There are 11 crystals that contain niobium to choose from. We look for one with a maximum atomic spin moment of 3.7 μB, within 0.1 μB, calculating one candidate at a time with PBE in SIESTA 5.4.2. The following table gives the density of states near the Fermi level of the candidates. The values come from earlier calculations.

| candidate | structure | DOS within 0.2 eV of the Fermi level (states/eV per atom) |
|---|---|---|
| TiNbO4 | P-4m2 | 0.7 |
| NbMnN | I4_1md | 0.7 |
| TiNbAl4 | F222 | 1.0 |
| ZrNb2Cr2N5 | Imm2 | 0.4 |
| Ti2NbAl3Co2 | Pmm2 | 0.9 |
| Ba2NbFeO6 | Amm2 | 0.2 |
| TiNbCN | P3m1 | 0.7 |
| Nb3Mn3Al2 | R3m | 0.7 |
| NbCrN2 | P3m1 | 0.5 |
| TiNbCrN3 | Imm2 | 0.5 |
| NbRuO4 | I-4m2 | 0.6 |

Among crystals that contain niobium, a higher density of states near the Fermi level has in earlier results mostly gone together with a smaller maximum atomic spin moment. The search draws on this tendency. The search starts with TiNbAl4. The result is 0.4 μB. The result falls short of the target. We therefore turn to ZrNb2Cr2N5, whose density of states near the Fermi level of 0.4 states/eV per atom is lower. Its value is 2.5 μB. The value lies below the target. A lower density of states near the Fermi level is called for, and Ba2NbFeO6, at 0.2 states/eV per atom, gives 3.7 μB. This lies within the tolerance. This crystal is the one that was sought.